A search was made for the biaxial strain in the (001) plane at which the mean nearest-neighbour distance of Ba4ZrHfTi2O12 (I4/mmm) equals 2.209 Å to within 0.001 Å, using PET-OMat-S as implemented in UPET. Calculations are available only at -0.5, 0, +0.5 and +1 %, so the search is confined to these settings.

At 0 %, the initial run yields 2.203 Å. It is known that stretching a crystal usually moves its atoms apart. As the result so far was too low, the search continued with +1 %, yielding 2.214 Å.

The straight line connecting the two latest results crosses the target at about +0.55 %, and the nearest available choice, +0.5 %, gives 2.210 Å. This lies within the tolerance, and the search ended there.